Finding a target ionisation energy in sheets that contain oxygen

Which of 8 sheets that contain oxygen has an ionisation energy of 6.400 eV, within 0.090 eV? We calculate the ionisation energy one candidate at a time with PBE in CP2K 2026.2. All crystal structures had been relaxed with PBE+D3(BJ) before these calculations. The table lists the band gap of each candidate from earlier calculations.

| candidate | form | band gap (eV) |
|---|---|---|
| Ta2Mo2O11 | single layer | 2.72 |
| PtO2 | turned 180°, O over O | 1.52 |
| CdMoTeO6 | single layer | 3.29 |
| NbIBrO | 2 layers | 0.75 |
| Nb2O5 | 2 layers | 2.74 |
| WO2 | single layer | 1.41 |
| TaVO5 | single layer | 1.91 |
| WMoO4 | 3 layers | 0.90 |

We use a trend from earlier results for sheets that contain oxygen: where the band gap is larger, the ionisation energy is mostly higher.

For TaVO5, the first candidate, the ionisation energy is 8.718 eV. Since the result is too high, the next candidate has a smaller band gap: NbIBrO, at 0.75 eV, giving 5.554 eV. Fitting a straight line to the last two results points to about 1.06 eV in band gap. Among those left, WMoO4 is nearest with 0.90 eV. Its result is 6.385 eV. That is the crystal we were after. The search ends.